# Identifying a crystal with a set mean nearest-neighbour distance among crystals of the Cu3Au type that contain copper

One at a time, 14 crystals of the Cu3Au type that contain copper are calculated with r2SCAN in the unnamed code until one gives a mean nearest-neighbour distance of 2.572 Å within 0.010 Å. Each candidate's mean atomic mass, available beforehand, is tabulated below.

```
candidate  mean atomic mass (u)
AlCu3                     54.41
Cu3Ge                     65.82
Cu3Ag                     74.63
CoCu3                     62.39
CuAu3                    163.61
FeCu3                     61.62
CuMo3                     87.85
Ni3Cu                     59.91
Cu3Pt                     96.43
Cu3Pd                     74.26
CuAg3                     96.79
CuPt3                    162.20
TiCu3                     59.63
GaCu3                     65.09
```

Within crystals of the Cu3Au type that contain copper, previous results link a higher mean atomic mass mostly to a larger mean nearest-neighbour distance. The next candidate is chosen with this in mind.

1. First in line is CuAg3, with a mean nearest-neighbour distance of 2.822 Å.
2. A lower mean atomic mass is needed, and AlCu3 (54.41 u) is calculated next, returning 2.575 Å.

Since this agrees with the target of 2.572 Å, the search ends with this crystal.